This search looks for the strain along [001] under uniaxial stress that brings the transverse strain of ScTaPb2O6 (Amm2) to 0.10 %, with a tolerance of 0.02 %, using r2SCAN+rVV10 calculations run in the unnamed plane-wave code. Only the settings -1, -0.5, +0.5 and +1 % were available for the runs.

Starting at -1 %, we obtain 0.22 %. Because a crystal that is stretched in one direction usually shrinks across it, a result that is too high tells us which side of the range to try next. We therefore choose +0.5 % and obtain -0.10 %.

Based on a linear estimate through the last two runs, the target should lie at about -0.44 %. At -0.5 %, the nearest available setting, the result is 0.11 %. Since this matches the target of 0.10 % within the tolerance, no further runs are needed.